## Search over pressure for a target density of YSe (rock salt)

Calculations with SevenNet-l3i5 in SevenNet 0.13.0 were used to find the pressure giving YSe (rock salt) a density of 5.812 g/cm³, within 0.007 g/cm³. The set of settings was fixed in advance at 0, 0.5, 1 and 1.5 GPa, so runs could be made at these values only.

The run at 0 GPa came first and gave 5.761 g/cm³.
With the value so far too low, the search moved to the side indicated by the physics, because pressure raises the density. The run at 0.5 GPa gave 5.798 g/cm³.
The direction was right but the step too short. The next run, at 1 GPa, gave 5.834 g/cm³.
The search ended without a match. The settings 0.5 GPa and 1 GPa are neighbours, and their results bracketed 5.812 g/cm³, yet both fell outside the tolerance. The nearest was 0.5 GPa, at 5.798 g/cm³. Linear interpolation between them placed the target at about 0.69 GPa.